**Going through crystals that contain gallium to match a volume per atom**

Let's search 9 crystals that contain gallium for one whose volume per atom comes to 26.40 Å³, within 0.30 Å³, calculating one candidate at a time with PBE+D3 in GPAW 26.7.0. Already known for each candidate is its mean atomic mass, shown below.

```json
[
  {"candidate": "Ga3Sb2P", "structure": "Imm2", "mean atomic mass (u)": 80.61},
  {"candidate": "GaInS2", "structure": "P-6m2", "mean atomic mass (u)": 62.17},
  {"candidate": "Ga4SbAs2P", "structure": "I-42m", "mean atomic mass (u)": 72.68},
  {"candidate": "Li3AlGa2O6", "structure": "C2/m", "mean atomic mass (u)": 23.60},
  {"candidate": "GaS", "structure": "P6_3mc", "mean atomic mass (u)": 50.89},
  {"candidate": "Ga2AsP", "structure": "P2_1/m", "mean atomic mass (u)": 61.34},
  {"candidate": "GaInP2", "structure": "R3m", "mean atomic mass (u)": 61.62},
  {"candidate": "GaAs", "structure": "NiAs type", "mean atomic mass (u)": 72.32},
  {"candidate": "Ga3InTe4", "structure": "P3m1", "mean atomic mass (u)": 104.30}
]
```

So for crystals that contain gallium, earlier results say the mean atomic mass and the volume per atom mostly rise together. A higher mean atomic mass tends to mean a larger volume per atom, and we pick on that basis.

The first candidate is GaAs, and it gives 19.36 Å³.

Below the target. Next is Ga3InTe4, whose mean atomic mass is higher at 104.30 u, giving 32.23 Å³.

Taking a straight line through the last two results, the target lands at a mean atomic mass near 89.81 u, so we try Ga3Sb2P, at 80.61 u, and get 26.21 Å³.

That matches 26.40 Å³, so the search ends here after three runs.